**Finding the thickness of a film with (110) faces that gives ZnSe (zinc blende) a chosen mean nearest-neighbour distance**

For ZnSe (zinc blende), what thickness of a film with (110) faces gives a mean nearest-neighbour distance of 2.393 Å within 0.001 Å? Calculations with PET-OMAD-S, done in UPET, will tell us. The calculations can only be run at the following settings: 6, 10, 13.9 and 17.9 Å.

To start, we try 10 Å, which gives 2.401 Å. We are above the target. To learn which way to go, we need a second run, and at 17.9 Å it gives 2.415 Å.

That moved us away from the target. We therefore go to the other side, to 6 Å, and get 2.393 Å. This result meets the target within the tolerance, so we stopped the search at this point.